Target: a strain normal to the plane of 1.12 % for Al2AsP (P-4m2), within 0.20 %, set by biaxial strain in the (001) plane. Runs use PBE in Quantum ESPRESSO 7.5. The accessible settings are limited to -2.4, -1.2, +1.2 and +2.4 %.

The first run, at -2.4 %, gives 2.24 %. The value so far is too high. Since a crystal that is stretched in a plane usually gets thinner across it, the next setting is +1.2 %, which gives -1.16 %. A straight line through the last two runs reaches the target at about -1.2 %. The nearest available setting, -1.2 %, gives 1.13 %. The target 1.12 % is met within the tolerance, which ends the search after three runs.

The table lists every run above in the order in which it was made.

```
strain (%),normal strain (%)
-2.4,2.24
1.2,-1.16
-1.2,1.13
```